We have 15 crystals of space group P-3m1. We want one whose density is 5.72 g/cm³, give or take 0.30 g/cm³. The density comes from MACE-MPA-0 calculations in MACE 0.3.16, one crystal after another.

For every candidate, we already know the mean atomic mass:

| candidate | mean atomic mass (u) |
|---|---|
| Ba2TiMoS6 | 61 |
| Zn5Cd2Ni5 | 70 |
| YbYAl2O6 | 41 |
| Ba2NaLiPd2H6 | 44 |
| Hf5NbN6 | 89 |
| CrWN2 | 66 |
| CsAg3O2 | 81 |
| AlIn2Sb3 | 104 |
| Ba3Ru2SnO9 | 58 |
| Al2Ga | 41 |
| Co5Pd | 67 |
| Sr3Ti2SnO9 | 41 |
| AlInCu2S4 | 50 |
| CrPtSe2 | 101 |
| Ca2CdO3 | 40 |

Earlier results for crystals of space group P-3m1 show that a higher mean atomic mass mostly goes with a higher density. This guides the choice.

The search begins with CrWN2, which gives 11.85 g/cm³. Since the result is too high, we choose a crystal with a lower mean atomic mass. This is YbYAl2O6, at 41 u. Its result is 5.68 g/cm³. So this is the crystal we were looking for.